Using GPAW with HSE06@PBE, we search for the number of layers at which the electron affinity of HfSeS (P3m1) comes to 4.704 eV within 0.006 eV. We used crystal structures relaxed earlier with PBE+D3(BJ). Runs are only possible at the following settings: 1, 2, 3 and 5 layers.

At 3 layers, the starting point, the result is 4.737 eV. This is too high, and a single run does not show which way to go, so a second run follows at 1 layer. It gives 4.636 eV. With the target bracketed by 1 layer and 3 layers, a run at 2 layers is the natural next step, and it gives 4.702 eV. Since this lies within the tolerance, no further runs are needed.